Among 12 crystals that contain gallium, I wanted to find one with an effective electron mass of 0.11 mₑ, allowing 0.02 mₑ. Rather than calculating all of them, I computed the effective electron mass with LDA in VASP for one candidate after another.

Earlier calculations provide the band gap of every candidate, and I collect them here.

```
candidate          band gap (eV)
GaAl3As4 (P-43m)            1.06
Ga2Cd3GeO8 (Cm)             0.53
Al2GaAs3 (I-4m2)            1.25
Sc4GaCuO8 (F-43m)           0.36
GaPO4 (P3_121)              4.70
Ga7AsP6 (R3m)               1.17
Ga3InSbP3 (R3m)             0.31
Li3AlGa2O6 (C2/m)           4.78
Ga5As4P (I-4)               0.78
GaAuC2O6 (R-3)              1.35
La2GaBO6 (Fm-3m)            3.27
Ga2Cu2Se3S (C2)             0.39
```

My choice is guided by earlier results for crystals that contain gallium, in which those with a larger band gap mostly also show a larger effective electron mass.

I began with Ga2Cu2Se3S, for which the effective electron mass comes out as 0.06 mₑ.

Too low. The next choice is therefore Ga5As4P, with a larger band gap of 0.78 eV. Its result is 0.05 mₑ.

The result for Ga5As4P does not follow the rule of thumb and lies further from the target. The band gap is therefore not the only factor, and I continue. Since the value falls short of the target, the next candidate should have a larger band gap. I chose Al2GaAs3 (1.25 eV) and obtained 0.10 mₑ.

The search is over: this is the crystal that meets the target of 0.11 mₑ.